At which pressure does KCrF3 (cubic perovskite) reach a mean nearest-neighbour distance of 2.178 Å, to within 0.003 Å? This is settled by PBEsol calculations run in VASP 6.6.1. Runs can be done at 0, 2, 4, 6 and 8 GPa only.

The search starts at 0 GPa, which gives 2.232 Å. Current result is too high, and pressure usually brings the atoms closer together. That points to 2 GPa, which comes out at 2.214 Å. The target should fall at about 6.0 GPa, going by a straight line through the last two runs. 6 GPa is the nearest available choice and gives 2.183 Å. The value moved toward the target without reaching it. A run further along, at 8 GPa, returns 2.170 Å. Between the neighbouring settings 6 GPa and 8 GPa the result passes 2.178 Å, but neither run lands within tolerance. Best available is 6 GPa (2.183 Å). Interpolating linearly gives about 6.8 GPa.